**Finding the pressure that gives Ba2ZrTiO6 (P4/mmm) a chosen mean nearest-neighbour distance**

At which pressure does the mean nearest-neighbour distance of Ba2ZrTiO6 (P4/mmm) reach 2.131 Å, to within 0.003 Å? We answer this with PBEsol+D3(BJ) calculations in the unnamed plane-wave code. Keep in mind that runs can be done only at 0, 4, 8, 12 and 16 GPa.

We start at 0 GPa and obtain 2.159 Å.

The value so far is too high. Since pressure usually brings the atoms closer together, the next run uses 8 GPa, which gives 2.130 Å.

The result lies within the tolerance, and the search is done after two runs.